Search among crystals of space group Pnnm for a specified bulk modulus

This search concerns 14 crystals of space group Pnnm, of which one with a bulk modulus within 7 GPa of 208 GPa is to be found. Each candidate is evaluated separately in Quantum ESPRESSO 7.5 with PBEsol. Earlier calculations provide the volume per atom for every candidate, as shown below.

\begin{tabular}{lr}
\hline
candidate & volume per atom (Å³) \\
\hline
RuAs2 & 16.6 \\
CdCl2 & 24.4 \\
FeAs2 & 14.8 \\
CaCl2 & 27.7 \\
OsS2 & 15.2 \\
RuP2 & 14.3 \\
MgCl2 & 21.3 \\
FeTe2 & 20.6 \\
FeP2 & 12.3 \\
CuS2 & 15.7 \\
FeSe2 & 15.9 \\
OsP2 & 14.5 \\
CaI2 & 39.8 \\
RuSe2 & 17.9 \\
\hline
\end{tabular}

The choice of candidates is guided by earlier results for crystals of space group Pnnm, in which a larger volume per atom mostly goes with a lower bulk modulus. CaI2 was calculated first and yielded 19 GPa. Being below the target, the result points to a smaller volume per atom. For FeTe2 (volume per atom 20.6 Å³), the calculation gave 112 GPa. To bring the value up, the next pick had a smaller volume per atom. It was FeP2, whose volume per atom was 12.3 Å³, and the result was 201 GPa. With this result inside the tolerance, the search among the crystals was concluded after three runs.